Dependence of the band gap of SnSe2 (CdI2 type) on strain along [11-20] under uniaxial stress

The aim was to find the strain along [11-20] under uniaxial stress that brings the band gap of SnSe2 (CdI2 type) to 0.604 eV, within 0.004 eV. The calculations used rSCAN in GPAW 26.7.0. All structures were first relaxed with PBE+D3(BJ), a method other than the one used here. Calculations are available only at 0, +0.5, +1 and +1.5 %.

We started at +1 % and obtained 0.518 eV. The result fell short of the target. A second run at 0 % was needed to see which way to move, and it gave 0.602 eV. This lies within the tolerance of the target value. No further runs are needed.